Adjusting biaxial strain in the (001) plane to reach a target volume per atom in Mo4SiGe7 (Pm)

Target for this series: a volume per atom of 15.960 Å³ for Mo4SiGe7 (Pm), within 0.020 Å³, by adjusting the biaxial strain in the (001) plane. Calculations are done with PBE in VASP. Only the settings -0.5, 0, +0.5 and +1 % were available for the calculations.

At 0 %, the result was 15.855 Å³.

Given that stretching a crystal usually gives it more volume, a value that is too low indicates on which side the next setting should lie. Accordingly, +1 % was chosen and gave 16.091 Å³.

The last two results, joined by a straight line, indicate roughly +0.44 %. At +0.5 %, the closest setting, the result was 15.972 Å³.

The result agrees with the target of 15.960 Å³ within the tolerance, so no further runs are needed. The search took three runs.